Finding an electron affinity match among films with (100) faces

Search across 11 films with (100) faces. Target electron affinity: 5.44 eV ± 0.10 eV. Each candidate is run with vdW-DF-cx in SIESTA. Structures were relaxed beforehand with PBE.

For each candidate, band gap is already known from earlier calculations:

<table>
<tr><th>candidate</th><th>crystal structure</th><th>film</th><th>band gap (eV)</th></tr>
<tr><td>KMgSb(100)</td><td>P4/nmm</td><td>9.7 Å</td><td>1.1</td></tr>
<tr><td>ZrTiO4(100)</td><td>P-42_1m</td><td>4.8 Å</td><td>3.5</td></tr>
<tr><td>Mg4ZnS5(100)</td><td>C2/m</td><td>15.9 Å</td><td>1.3</td></tr>
<tr><td>In3AsP2(100)</td><td>I-4m2</td><td>4.3 Å</td><td>1.7</td></tr>
<tr><td>SiGe(100)</td><td>Pmma</td><td>7.9 Å, H-capped</td><td>1.4</td></tr>
<tr><td>In3SbAsP(100)</td><td>Imm2</td><td>4.4 Å</td><td>1.0</td></tr>
<tr><td>Pb5Te4Se(100)</td><td>C2/m</td><td>13.2 Å</td><td>0.9</td></tr>
<tr><td>In4SeS5(100)</td><td>C2</td><td>19.5 Å</td><td>0.4</td></tr>
<tr><td>HfO2(100)</td><td>P4_2/nmc</td><td>14.4 Å</td><td>3.9</td></tr>
<tr><td>GeSnO4(100)</td><td>Cmmm</td><td>9.8 Å</td><td>0.5</td></tr>
<tr><td>AlGa2SbAs2(100)</td><td>I-4m2</td><td>8.4 Å</td><td>0.9</td></tr>
</table>

Earlier results on films with (100) faces show a trend: where band gap is larger, electron affinity is mostly smaller. Candidates are chosen with this in mind. Starting with ZrTiO4(100), the electron affinity comes out as 4.01 eV. The result is below target, so SiGe(100), with a smaller band gap of 1.4 eV, is next. It gives 3.28 eV. SiGe(100) moves away from the target despite its band gap. The rule of thumb is only rough. Result too low. Next candidate In4SeS5(100), band gap 0.4 eV, smaller than before. Result 5.48 eV. Match found after three runs: this is the crystal that was sought.